Search among films that contain aluminium for a crystal with a set ionisation energy

It is to be found which of 9 films that contain aluminium reaches an ionisation energy of 5.60 eV to within 0.08 eV. For this, PBE+D3(BJ) calculations in CP2K are run on one candidate at a time. The structures used here had been relaxed beforehand with LDA. Below, the candidates are listed together with their band gap, known from earlier calculations.

\begin{tabular}{lrrr}
\hline
candidate & crystal structure & film & band gap (eV) \\
\hline
AlN(110) & zinc blende & 9.2 Å & 2.79 \\
La2AlGaO6(11-20) & R-3 & 8.1 Å & 3.34 \\
Al3GaO6(0001) & – & 9 Å, Ga at the surface & 4.03 \\
LuAl3O6(0001) & – & 9 Å, Lu at the surface & 1.21 \\
GaAlAs2(010) & Cm & 6.0 Å & 0.92 \\
Al3GaSbAs3(010) & Cm & 8.1 Å & 0.94 \\
Al2O3(0001) & – & 9 Å, Al at the surface & 4.95 \\
Al4C3(11-20) & R-3m & 6.6 Å & 1.41 \\
Al3InO6(0001) & – & 9 Å, In at the surface & 1.99 \\
\hline
\end{tabular}

In choosing candidates, use is made of earlier results for films that contain aluminium, in which a higher ionisation energy was mostly found where the band gap was larger.

A first calculation was made for GaAlAs2(010), giving 5.24 eV. To bring the result up, a candidate with a larger band gap is needed. The next calculation is for Al4C3(11-20), with a band gap of 1.41 eV, and gives 4.63 eV. Contrary to the rule of thumb, Al4C3(11-20) gave a value further from the target, which shows that the band gap does not decide the matter alone. The search was then continued. To bring the result up, a candidate with a larger band gap is needed. The next calculation is for AlN(110), with a band gap of 2.79 eV, and gives 5.56 eV. This crystal is therefore taken to be the one sought, and the search is concluded after three runs.